# How the biaxial strain in the (110) plane controls the volume per atom of AgF (rock salt)

The task is to find the biaxial strain in the (110) plane at which AgF (rock salt) has a volume per atom of 14.807 Å³, to within 0.004 Å³, using calculations with AM05 in VASP. The set of possible settings is fixed: runs can be made at -1, -0.5, 0, +0.5 and +1 %, but not at any other value.

Our first run is at 0 %, and it comes out at 14.832 Å³. The value lies above the target. Since one run does not show the direction, we try +0.5 % next, which gives 14.806 Å³. The result is within the accepted tolerance, so we can stop. For an exact value of 14.807 Å³, interpolation between the runs gives a setting of about +0.481 %.